Screening crystals of four elements by their minimum direct gap

The target is a minimum direct gap of 3.8 eV, with a tolerance of 0.1 eV. There are 13 crystals of four elements to choose from. We calculate them one at a time, with r2SCAN+D3(BJ)-ATM in the unnamed plane-wave code. The next table shows one known value per candidate. It is the volume per atom, taken from earlier calculations.

| candidate | structure | volume per atom (Å³) |
|---|---|---|
| Zn8Te2Se3S3 | P3m1 | 22.6 |
| Zr2AuIrSn2 | R3m | 21.8 |
| YV2InO8 | I-4 | 11.3 |
| WMoSeS3 | P3m1 | 18.8 |
| AlBPN | P-6m2 | 14.9 |
| YSc2AlN4 | Cm | 11.5 |
| Ba2ZrTiO6 | P4/mmm | 13.7 |
| BaHfAl2O6 | R32 | 10.7 |
| Ba2TaAlO6 | P4/mmm | 12.8 |
| Al2Ga3InN6 | P-4m2 | 11.6 |
| Al2GaIn2Sb5 | R3m | 31.2 |
| AlBPN | P3m1 | 11.4 |
| Sr2NbGaO6 | Fm-3m | 12.2 |

The volume per atom is a good guide here. For crystals of four elements, earlier results show that a larger volume per atom mostly means a smaller minimum direct gap. We choose candidates with this in mind.

We start with WMoSeS3. The calculation gives 1.6 eV. The result is below what we want. We turn to BaHfAl2O6, which has a smaller volume per atom of 10.7 Å³. Its calculation gives 3.8 eV. This crystal is the one we wanted. The search ends after two runs.